Calculations with PBEsol in VASP determine at which thickness of a film with (11-20) faces the minimum direct gap of GaAlAs2 (R3m) reaches 1.8 eV within 0.1 eV. The accessible settings are limited to 4, 8, 12 and 16 Å.

A first run at 8 Å gives 1.4 eV.

Too low, but with one run the direction is unknown. A second run at 4 Å gives 1.8 eV. This is within tolerance of the target, and the search ends.